A crystal with a set density, chosen from crystals of space group Pmmm

This section searches 16 crystals of space group Pmmm for one whose density is 4.44 g/cm³, within 0.20 g/cm³. Each candidate is calculated in turn with PET-OMAD-S in UPET.

The candidates are listed below together with their known mean atomic masses.

| candidate | mean atomic mass (u) |
|---|---|
| CoNi3Si8 | 38.3 |
| Cs2Pb2Br3Cl3 | 102.6 |
| Hf3Ti5N8 | 55.4 |
| WSn3O8 | 55.7 |
| Nb3Al5 | 51.7 |
| Ti2TaVSi4 | 55.0 |
| SiGeSn2Te8 | 113.2 |
| Ba2AuSbSe4 | 113.7 |
| Ta3As5 | 114.7 |
| Na6SeC | 28.6 |
| TiTaCu2 | 89.0 |
| ZrNb7N8 | 53.4 |
| Ti2NbVN4 | 37.0 |
| GaCdCu | 81.9 |
| Si3GeO8 | 23.7 |
| YScB4 | 29.5 |

For crystals of space group Pmmm, earlier results indicate that the mean atomic mass and the density tend to rise together: a higher mean atomic mass mostly means a higher density. The choice of candidates follows this. For the first candidate, Na6SeC, the calculated density is 1.69 g/cm³. The result lies below the target. The next candidate therefore has a higher mean atomic mass: WSn3O8, at 55.7 u, which gives 7.63 g/cm³. A straight line through the last two results puts the target at a mean atomic mass of about 41.1 u. Of the candidates left, CoNi3Si8 comes nearest (38.3 u), and it gives 4.96 g/cm³. According to a straight line through the last two results, a mean atomic mass of about 34.9 u should meet the target. The closest of the remaining crystals is Ti2NbVN4, with 37.0 u, which gives 6.52 g/cm³. Contrary to the rule of thumb, Ti2NbVN4 lies further from the target, which shows that the mean atomic mass alone does not decide the result. The search goes on. With the value too high, a candidate with a lower mean atomic mass follows. YScB4, whose mean atomic mass is 29.5 u, gives 4.51 g/cm³. This crystal is the one that was looked for, and the search ends after five runs.